# Search over pressure for a target effective hole mass of Al4C3 (R-3m)

Runs with PBE in Quantum ESPRESSO were carried out on Al4C3 (R-3m) to find the pressure that gives an effective hole mass of 0.76 mₑ, within 0.01 mₑ. Only the settings 0, 5, 10, 15 and 20 GPa are available for the runs.

A first run was made at 0 GPa, giving 0.71 mₑ. The first run was made at an end of the available range, and the value obtained was too low. Only settings on one side therefore remain, and 10 GPa is used next. A value of 0.76 mₑ is obtained. The value is accepted, since it falls within the tolerance of the target. The search ends after two runs.